**Finding the strain along [11-20] under uniaxial stress that gives BaTiO3 (R3m) the wanted volume per atom**

We need the strain along [11-20] under uniaxial stress that brings the volume per atom of BaTiO3 (R3m) to 13.19 Å³, within 0.01 Å³. Runs are made with r2SCAN in the unnamed code. The calculations cover 0, +0.75, +1.5 and +2.25 %. No other settings are available.

Run 1 at 0 % gives 13.02 Å³.
Current result: too low. From physics, stretching a crystal usually gives it more volume. So the search moves to +1.5 %. Result: 13.12 Å³.
A straight line through the last two runs reaches the target at about +2.55 %. The nearest available setting is +2.25 %. It gives 13.19 Å³.
That meets the target of 13.19 Å³ within the tolerance. No further runs are needed.